Among 10 crystals of three elements, a crystal with a density of 7.39 g/cm³, within 0.20 g/cm³, was sought by calculating the density of one candidate after another with PBE in GPAW.

For all candidates, the mean atomic mass is known beforehand, as shown below.

```
candidate         structure  mean atomic mass (u)
LiTaRu2             Heusler                    98
SrHfO3     cubic perovskite                    63
HfNbC2               P4/mmm                    74
MnFe2Pd3               P2/m                    81
MnCdTe2              Pmn2_1                   106
ZnSnN2                  R3m                    53
NaAuTe               P4/nmm                   116
Ag3Pd3Sn2              Pmm2                   110
AlGaO3                  R-3                    29
Ni4Si3Ge                 Pm                    49
```

Among crystals of three elements, a higher mean atomic mass has in earlier results mostly gone with a higher density, which served as a guide in choosing the next candidate.

The initial candidate, MnFe2Pd3, has a calculated density of 9.44 g/cm³.

Too high a value calls for a lower mean atomic mass, so ZnSnN2, with 53 u, follows and gives 6.30 g/cm³.

The straight line connecting the two most recent results reaches the target at a mean atomic mass of about 63 u, so SrHfO3, with 63 u, is calculated next. It gives 7.27 g/cm³.

This crystal is therefore the one that was sought, and the search ended there.